Which strain along [001] under uniaxial stress gives ScInN2 (P-4m2) the volume per atom we want

At what strain along [001] under uniaxial stress does the volume per atom of ScInN2 (P-4m2) come to 14.719 Å³ (within 0.005 Å³)? To find out, we ran PBEsol calculations in Quantum ESPRESSO. Only a fixed set of settings is available for runs, namely -1.2, 0, +1.2 and +2.4 %.

Starting at 0 %, we get 14.754 Å³.

Running −1.2 % next gives 14.719 Å³. The choice of side comes from the fact that stretching a crystal usually gives it more volume, and the value before it was too high. This is close enough to the target of 14.719 Å³, which ends the search after two runs.